Screening crystals of space group P-6m2 for a chosen Fermi velocity

The question was which of 11 crystals of space group P-6m2 came to a Fermi velocity of 9.0 ×10⁵ m/s, within 0.2 ×10⁵ m/s. Candidates were calculated one after the other with LDA in FLEUR. The calculations started from structures already relaxed with r2SCAN. Candidates, with their mean atomic mass already known:

| candidate | mean atomic mass (u) |
|---|---|
| MgCuO2 | 29.96 |
| TiVC2 | 30.71 |
| AgAu2Sn | 155.13 |
| Au3Pt | 196.50 |
| AgPd2Sn | 109.86 |
| Cr2SbTe | 88.34 |
| SnPb | 162.95 |
| Pd3Pt | 128.59 |
| TaVC2 | 63.98 |
| NbVC2 | 41.97 |
| ZrTi2 | 62.32 |

Earlier results for crystals of space group P-6m2 showed that those with a higher mean atomic mass mostly had a higher Fermi velocity. This guided the choice of candidates. The search began with Cr2SbTe. Result: 3.3 ×10⁵ m/s. The last result was below the target. Next was SnPb, chosen for its higher mean atomic mass of 162.95 u, and it gave 4.2 ×10⁵ m/s. Since the value was too low, the next candidate needed a higher mean atomic mass. Au3Pt, at 196.50 u, was run and gave 8.9 ×10⁵ m/s. Its result lay within the tolerance, so this was the crystal looked for. The search ended after three runs.